Using SevenNet-l3i5 in SevenNet 0.13.0, candidates from 12 crystals of space group R-3m that contain oxygen are calculated in turn to find a shear modulus of 23 GPa, within 2 GPa. The candidates, with volume per atom as known from earlier calculations:

| candidate | volume per atom (Å³) |
|---|---|
| Ca4ZnO5 | 13.28 |
| Mg3Zn4CdO8 | 10.48 |
| BaPt4O8 | 16.54 |
| Pd3Bi2O2 | 18.99 |
| CuScO2 | 13.04 |
| Mg4Cd3O7 | 11.30 |
| MgZnO2 | 9.92 |
| MgZn4O5 | 10.08 |
| EuAgO2 | 18.20 |
| Mg2GaIn3O8 | 12.67 |
| CaLi2Mn3O8 | 11.98 |
| LiBiO2 | 13.76 |

Guide for the choice: in earlier results for crystals of space group R-3m that contain oxygen, volume per atom and shear modulus mostly move in opposite directions, a larger volume per atom with a lower shear modulus. The search begins with Mg3Zn4CdO8, whose shear modulus is 55 GPa. The value lies above the target. A larger volume per atom is called for, and BaPt4O8, at 16.54 Å³, gives 33 GPa. Since the value is too high, EuAgO2 is tried next for its larger volume per atom of 18.20 Å³. It gives 22 GPa. EuAgO2 meets the target with 22 GPa, after three runs.